Sn (I4_1/amd): determination of the biaxial strain in the (001) plane required for a specified mean nearest-neighbour distance

We require the biaxial strain in the (001) plane that brings the mean nearest-neighbour distance of Sn (I4_1/amd) to 2.9890 Å (tolerance 0.0080 Å). Runs were made with VASP at the PBE level. Only the settings -3, -1.5, 0, +1.5 and +3 % are available for calculation.

The initial run was made at 0 % and gave 3.0737 Å. It is known that stretching a crystal usually moves its atoms apart. As the present value is too high, the next run uses -1.5 %, which returns 3.0331 Å. Drawing a straight line through the two most recent results puts the target near -3.1 %. At -3 %, the closest available setting, the result is 2.9925 Å. The value falls within tolerance, which concludes the search after three runs.